Finding the share of Ga replaced by Hg that gives Ga2AsP (P-4m2) a desired lattice parameter c

For Ga2AsP (P-4m2), the share of Ga replaced by Hg is sought at which its lattice parameter c comes to 5.51 Å, within 0.01 Å, by means of LDA calculations performed with CP2K 2026.2. Calculations are available only at 0, 5, 12.5 and 25 %, so the answer can be given only in terms of these settings.

The search begins at 12.5 %, where the calculation yields 5.57 Å. With the value too high and only one point available, it is unclear which way the setting should move, so a further run is made at 25 %, where the result is 5.72 Å.

From a straight line through the last two results, the target should be reached at about 7.5 %, and the run at the nearest available setting, 5 %, yields 5.53 Å. This is closer to the target but still short of it, and the search therefore continues in the same direction at 0 %, which yields 5.51 Å. This falls within the tolerance around the target of 5.51 Å, so the search closes after four runs.